Which of 9 crystals that contain phosphorus had a Debye temperature of 375.29 K, within 9.00 K? To find out, we calculated the Debye temperature of one candidate at a time, using PET-OMat-S+D3(BJ) in UPET 0.3.1.

We already had the mean atomic mass of all candidates, as shown in the table below.

```
candidate,structure,mean atomic mass (u)
Ga2In3P5,C2,64
In3As2P,P6_3mc,88
Al4P3N,Amm2,27
InPS4,I-4,46
Al3In3Sb2As3P,P31m,77
GaInBP3,P3m1,48
Al2AsP,Pm,40
Al3Ga2As3P2,Imm2,51
MgCdPb2P4,I-4,84
```

Among crystals that contain phosphorus, a higher mean atomic mass had mostly gone together with a lower Debye temperature in earlier results. This pattern helped us decide which candidate to try. Our first calculation was for Al4P3N, which gave 563.50 K. The result was above the target. We therefore picked Ga2In3P5, with a higher mean atomic mass of 64 u, and got 331.68 K. The last two results defined a straight line, which met the target at a mean atomic mass of about 57 u. We chose Al3Ga2As3P2 (51 u) as the closest match and obtained 394.34 K. The results and the rule behind the search told us that the wanted crystal should have a mean atomic mass between 51 u and 64 u. Since no candidate we had not yet tried lay in that range, we stopped there. Of the crystals we computed, Al3Ga2As3P2 came closest, with a value of 394.34 K.